**The pressure that gives NbB2 (P6/mmm) a chosen mean nearest-neighbour distance**

For NbB2 (P6/mmm), the mean nearest-neighbour distance depends on pressure. The aim is a value of 1.9895 Å, within 0.0010 Å. The calculations are done with PET-OMAD-S in UPET 0.3.1. The settings at which a calculation may be performed are restricted to 0, 2, 4, 6 and 8 GPa.

The search begins at 0 GPa. There the value is 2.0018 Å. So far the result was too high. It is known that pressure usually brings the atoms closer together. That pointed to 4 GPa as the next setting. The run gave 1.9922 Å. A straight line through the last two runs reaches the target at about 5.1 GPa. The nearest available setting is 6 GPa. It gives 1.9874 Å. Here the search stops without success. The results for 4 GPa and 6 GPa lie on either side of 1.9895 Å. No setting sits between these two. Neither result falls within the tolerance. Of the two, 6 GPa is closer, giving 1.9874 Å. A linear estimate places the target near 5.1 GPa.